## Which share of Ga replaced by Al brings the lattice parameter a of GaInN2 (R3m) to a set value?

Which share of Ga replaced by Al gives GaInN2 (R3m) a lattice parameter a of 3.316 Å, to within 0.003 Å? Runs with PBEsol in Quantum ESPRESSO settle the question. For this task, you pick your runs from 0, 33.3, 66.7 and 100 % and from nothing else.

You start at 100 % and obtain 3.301 Å. The first value is too low, and the setting behind it already lies at the edge of the range. The remaining candidates all lie on one side, and 66.7 % comes next. It yields 3.318 Å. With this result the search is complete.